Which strain along [110] under uniaxial stress brings the band gap of SiO2 (rutile) to 7.16 eV, within 0.02 eV, was established by successive HSE06@PBE calculations with GPAW. Before the calculations, the structures were relaxed with PBE. Only the settings -1.2, 0, +1.2 and +2.4 % can be examined, as the runs are restricted to these values.

The value obtained at +1.2 %, the starting point, is 7.05 eV. The result lies below the target. To find out which way to go, a further run at +2.4 % was performed, which gives 6.94 eV.

Drawing a straight line through the last two points suggests a setting of about 0.0 %. The calculation at 0 %, the nearest possible value, gives 7.16 eV. That result falls within the tolerance, which brought the search to an end.